## Pressure needed for the target lattice parameter c of SnO2 (P3_221)

Goal: the pressure at which the lattice parameter c of SnO2 (P3_221) reaches 6.1041 Å, within 0.0600 Å. Calculations with PBE in the unnamed plane-wave code answer this. Runs are possible only at 0, 4, 8 and 16 GPa.

The first run, at 8 GPa, gives 5.8036 Å.

So far the result is too low, and pressure usually shortens the lattice parameters. The search therefore moves to 0 GPa, giving 6.3834 Å.

The last two runs, joined by a straight line, point to about 3.9 GPa. The nearest setting available is 4 GPa, which gives 6.1428 Å.

The result meets the target of 6.1041 Å within tolerance, and the search is complete.